Here we search for the thickness of a film with (110) faces that brings the minimum direct gap of LiInTe2 (I-42d) to 2.449 eV within 0.005 eV, using HSE06@PBE in GPAW. Before these calculations, the structures had been relaxed with PBE, which is not the method used for the values here. Keep in mind that runs are possible only at 4.6, 6.9, 9.2 and 11.5 Å.

The first run, at 11.5 Å, gives 2.356 eV.
The first run used a setting at one end of the range, and its value came out too low. That leaves only settings on one side, so the next run uses 9.2 Å, which gives 2.382 eV.
That step helped but did not reach the target, so we continue to 6.9 Å and get 2.384 eV.
The direction was right, the step too short. At 4.6 Å, further on, the result is 2.446 eV.
That is within the tolerance, and the search ends here.

All the runs above appear in the table below, in the order in which they were performed.

```
thickness (Å)  minimum direct gap (eV)
11.5                             2.356
9.2                              2.382
6.9                              2.384
4.6                              2.446
```